**Dependence of the minimum direct gap of ZnGeP2 (chalcopyrite) on shear strain ε_xz**

Calculations with LDA in the unnamed code are used to determine the shear strain ε_xz at which ZnGeP2 (chalcopyrite) has a minimum direct gap of 1.03 eV, within 0.01 eV. Calculations are available only at 0, +0.4, +0.8, +1.2, +1.6 and +2 %, so the question can be answered only for these settings.

Starting at +0.4 %, the calculation returns 1.16 eV.

This is above the target, and a single run does not show in which direction to move, so a second run is made at +1.6 %. It gives 1.07 eV.

A straight line through the last two runs reaches the target at about +2.13 %. The nearest available setting is +2 %, which gives 1.03 eV.

At +2 %, the result of 1.03 eV lies within the tolerance, so the search is complete after three runs.